We want a crystal with a refractive index of 2.8, give or take 0.1, from a set of 11 crystals of space group P1. Each candidate gets its own r2SCAN calculation in the unnamed plane-wave code.

From earlier calculations, we already know the band gap of every candidate. The table lists them.

```
candidate    band gap (eV)
Mg2GeSnAs3P          1.313
TiGe3N4O2            3.303
Si2GeSnO8            3.919
Ti3GeN4O2            2.647
GaAg2BSe3S           1.558
Si9Ge3N16            4.556
MgGa2TeSe3           2.194
ScGaSiGeO7           4.648
Na2H6SeSO10          4.804
Si2GeN4              4.334
ZnBeTeSe             2.193
```

The choice is guided by earlier results for crystals of space group P1. There, crystals with a larger band gap mostly had a lower refractive index.

We start with Ti3GeN4O2 and get 2.3. That is too low, so next is a crystal with a smaller band gap. This is Mg2GeSnAs3P, at 1.313 eV, and it gives 3.1. The linear estimate is a band gap of about 1.813 eV. GaAg2BSe3S, whose band gap is 1.558 eV, comes nearest and gives 2.8. This is the crystal we were looking for, so the search stops here.